We search 11 crystals that contain sulfur for a degree of spin polarisation near the Fermi level of 91.63 % within 1.00 %, computing one candidate at a time with r2SCAN+rVV10 in VASP.

Previous calculations supply the mean nearest-neighbour distance of all candidates, listed below.

| candidate | structure | mean nearest-neighbour distance (Å) |
|---|---|---|
| MnTeS | P-6m2 | 2.57 |
| ReMoS4 | P-6m2 | 2.40 |
| VPt2S6 | C2/m | 2.39 |
| TiV2S6 | P-31m | 2.37 |
| VWS4 | P-6m2 | 2.38 |
| VPtS4 | P2/m | 2.38 |
| FeS | rock salt | 2.49 |
| VSnS4 | C2/m | 2.44 |
| VS2 | P6_3/mmc | 2.36 |
| VPtSe2S2 | P-3m1 | 2.46 |
| VCrSe2S2 | P3m1 | 2.37 |

Earlier results for crystals that contain sulfur show that a larger mean nearest-neighbour distance mostly goes with a higher degree of spin polarisation near the Fermi level. We use this to choose the next candidate.

For VS2, the first candidate, you obtain 57.24 %.

The value is too low. Next is FeS, whose mean nearest-neighbour distance of 2.49 Å is larger, and the result is 91.40 %.

That matches the target of 91.63 %, and the search ends after two runs.